At which biaxial strain in the (001) plane does the minimum direct gap of CuBSe2 (I-42d) come to 1.638 eV, within 0.005 eV? We answered this with r2SCAN calculations in the unnamed plane-wave code. Only 0, +0.5, +1 and +1.5 % are available as settings for the runs.

The run at 0 % gives 1.715 eV.

Since the first run used an extreme setting and came out too high, the search could only continue in one direction. +1 % was next and gave 1.641 eV. This is within the tolerance, and the search ends.